Finding the biaxial strain in the (0001) plane that gives SiC (P3m1) the wanted volume per atom

The aim is to locate the biaxial strain in the (0001) plane for which SiC (P3m1) has a volume per atom of 10.913 Å³, accurate to 0.030 Å³, and VASP calculations at the PBEsol level serve this purpose. Calculations are available only at -1.5, -0.75, 0, +0.75 and +1.5 %, so the answer has to be drawn from these settings.

At -1.5 %, the initial calculation yields 10.467 Å³.

The result so far was too low, and since stretching a crystal usually gives it more volume, the next run used 0 %, which gave 10.753 Å³.

On a linear estimate the target lies at about +0.84 %, and at +0.75 %, the nearest setting available, one obtains 10.897 Å³.

This value is within the tolerance of the target, so no further runs were needed, and the search was complete after three runs.